**Setting the density of Zn2PdPt (Pmmm) through the choice of biaxial strain in the (001) plane**

Using VASP with PBEsol, we change the biaxial strain in the (001) plane for Zn2PdPt (Pmmm) until its density lies within 0.03 g/cm³ of 12.65 g/cm³. Calculations are limited to the settings -2, -1, 0, +1 and +2 %.

At 0 %, the first result is 12.95 g/cm³.

So far the result is too high, and stretching a crystal usually lowers its density. The search therefore moves to +1 % and obtains 12.80 g/cm³.

The linear estimate from the last two runs is about +2.0 %, so the next run is at +2 %, the closest available setting: 12.65 g/cm³.

That meets the target 12.65 g/cm³ within the tolerance. Search complete after three runs.

Below are the runs described above, in order of execution.

```
strain (%),density (g/cm³)
0,12.95
1,12.80
2,12.65
```